# Screening crystals of space group C2/m that contain carbon for Debye temperature

Which of 13 crystals of space group C2/m that contain carbon has a Debye temperature of 611.1 K, within 10.0 K? The Debye temperature is calculated with PET-OMAD-S in UPET 0.3.1, one candidate at a time. Known values of the mean atomic mass for all candidates are given below.

| candidate | mean atomic mass (u) |
|---|---|
| Ti4Ta3VC8 | 55 |
| TaNb5C2N4 | 60 |
| Mo6C5 | 58 |
| TiTa2VC4 | 64 |
| TiMo3C4 | 48 |
| TaV2MoC4 | 53 |
| Ti6C5 | 32 |
| Nb4W2C3 | 86 |
| Zr6CN5 | 52 |
| ZrTiC2 | 41 |
| Hf6C5 | 103 |
| TaNb3V2C6 | 53 |
| Ta3NbC4 | 85 |

Earlier results for crystals of space group C2/m that contain carbon show that those with a higher mean atomic mass mostly have a lower Debye temperature. This trend guided the choice of candidates.

The search starts with TaV2MoC4, which gives 648.7 K. Too high, so the search moves to a higher mean atomic mass. TaNb5C2N4, with 60 u, gives 582.5 K. The last two results, joined by a straight line, point to a mean atomic mass of about 57 u. Mo6C5, at 58 u, is the closest left and gives 617.7 K. The search ends with this crystal, which meets the target of 611.1 K after three runs.